We seek, among 11 crystals that contain strontium, a crystal whose elastic constant C12 is 36.2 GPa to within 3.0 GPa. Each candidate is calculated in turn using SevenNet-0+D3(BJ) in SevenNet. Values of mean nearest-neighbour distance for the candidates, known from earlier calculations, are given in the table.

| candidate | structure | mean nearest-neighbour distance (Å) |
|---|---|---|
| SrCaHf2O6 | P4/mmm | 2.2147 |
| SrLi3GaTe4 | P-43m | 2.7649 |
| BaSrZr2O6 | Fm-3m | 2.2764 |
| SrZnNF | P4/nmm | 2.2816 |
| SrLi3InTe4 | P-43m | 2.8578 |
| SrZrI2O2 | P4mm | 2.5685 |
| SrLi3ScTe4 | P-43m | 2.8468 |
| Na4SrTe2F2 | P4/mmm | 2.6153 |
| SrTaSbO6 | F-43m | 2.0683 |
| Sr2NiSeO6 | I4/m | 2.0124 |
| BaSr2MgGe2O8 | P-3m1 | 1.9435 |

In earlier results for crystals that contain strontium, crystals with a larger mean nearest-neighbour distance mostly have a lower elastic constant C12. This rule, which applies to crystals that contain strontium, directs the search. A first calculation, for SrLi3InTe4, yields an elastic constant C12 of 18.1 GPa. The result is below target, so a smaller mean nearest-neighbour distance is called for. Na4SrTe2F2 has 2.6153 Å and comes out at 21.0 GPa. This is too low, so a crystal with a smaller mean nearest-neighbour distance is tried next: SrZrI2O2, whose mean nearest-neighbour distance is 2.5685 Å. It gives 33.3 GPa. This is the required crystal. The search took three runs.